We determine, through calculations with HSE06@PBE in GPAW, the pressure at which the minimum direct gap of YTaO4 (P-4m2) equals 4.73 eV within 0.01 eV. The calculations start from structures that had already been relaxed with PBE. Because the runs could be performed only at 0, 3, 6 and 9 GPa, the search for the wanted value is restricted to these settings.

We begin at 0 GPa, which yields 4.69 eV.

With the first run at a limit of the range and its value too low, the search could move in one direction only. It turned next to 6 GPa, and the result was 4.76 eV.

The straight line through the two latest points crosses the target at about 3.4 GPa, and the nearest available setting, 3 GPa, yields 4.73 eV.

The result falls within the tolerance, which ends the search after three runs.

Taken together, the runs form the sequence shown in the table below, from first to last.

| pressure (GPa) | minimum direct gap (eV) |
|---|---|
| 0 | 4.69 |
| 6 | 4.76 |
| 3 | 4.73 |